Which of 8 crystals of space group I-4 has an effective electron mass of 0.5 mₑ, within 0.1 mₑ? The effective electron mass is calculated for one candidate at a time, with GLLB-SC in GPAW. The crystal structures had been relaxed with PBE before these calculations. Earlier calculations give the minimum direct gap for every candidate, as shown in the table.

\begin{tabular}{lr}
\hline
candidate & minimum direct gap (eV) \\
\hline
InPS4 & 4.128 \\
Zn4TeSe2S & 2.080 \\
MgZnCd2Se4 & 2.281 \\
Li2ZnSnSe4 & 2.759 \\
Ga2CdSe4 & 2.375 \\
MgZnCd2S4 & 3.320 \\
MgZnCd2Te4 & 2.033 \\
Ti5SiN8 & 2.490 \\
\hline
\end{tabular}

Within crystals of space group I-4, those with a larger minimum direct gap have mostly shown a larger effective electron mass in earlier results, and this guides the search.

The first candidate is Li2ZnSnSe4, and its effective electron mass comes out as 0.3 mₑ. To bring the value up, the search moves to a larger minimum direct gap. With 3.320 eV, MgZnCd2S4 is chosen, and it gives 0.2 mₑ. Contrary to the rule of thumb, MgZnCd2S4 took the value further from the target. The minimum direct gap is clearly not all that counts, and the search continues. To bring the value up, the search moves to a larger minimum direct gap. With 4.128 eV, InPS4 is chosen, and it gives 0.5 mₑ. The result is close enough to 0.5 mₑ, so this crystal is the one the search was looking for.